The question is: what biaxial strain in its plane brings the density of states near the Fermi level of FeI2 (single layer) to 1.032 states/eV per atom, to within 0.010 states/eV per atom? The calculations use PBE in FLEUR. Only the following settings can be used in a run: -2.4, -1.2, 0, +1.2 and +2.4 %.

At 0 %, the first run gives 1.084 states/eV per atom. The value is above the target. With only one run we cannot tell which way to move, so we try -1.2 %. The result is 1.034 states/eV per atom. This lies within the tolerance around the target, and the search is complete after two runs.